## Elastic constant C12 across crystals of space group R3m that contain carbon: a targeted search

This experiment searches 11 crystals of space group R3m that contain carbon for an elastic constant C12 of 49.19 GPa, with a tolerance of 5.00 GPa. The elastic constant C12 of each candidate is obtained separately with PET-OMat-S in UPET 0.3.1. The table below lists the formation energy of each candidate, taken from earlier calculations.

```
candidate   formation energy (eV/atom)
Zr2Nb3C2N3                       -1.12
TiCrCN                           -0.75
Si6SnC7                          -0.03
TiWCN                            -0.70
Ti3Mo2C2N3                       -0.88
TaSi7C8                          -0.17
Nb3CN                            -0.70
Nb3VWC5                          -0.34
TiMoCN                           -0.76
Si7Ge2C                           0.21
Si8GeC                            0.19
```

Among crystals of space group R3m that contain carbon, earlier calculations indicate that a higher formation energy usually goes with a lower elastic constant C12, and the search is guided accordingly. The search starts with Zr2Nb3C2N3, which gives 151.46 GPa. Since the value lies above the target, TaSi7C8 is chosen for its higher formation energy of -0.17 eV/atom. Its result is 96.50 GPa. Above target. Next: Si7Ge2C, higher formation energy (0.21 eV/atom). Result: 50.08 GPa. The crystal sought has thus been found, and the search is complete.